ScAl2BiO6 (I-42m): which pressure gives a lattice parameter c of 7.484 Å, to within 0.003 Å? Calculations with PBE in CP2K 2026.2 should answer this. The available settings are 0, 2, 4 and 8 GPa. No runs are possible between or beyond them.

Began at 0 GPa and got 7.498 Å.

As the value is too high and pressure usually shortens the lattice parameters, the search moves to 4 GPa. This gives 7.473 Å.

From a linear estimate the target lies at about 2.2 GPa. The run at 2 GPa, as near as is available, gives 7.486 Å.

Inside the tolerance, so search finished. Total: three runs.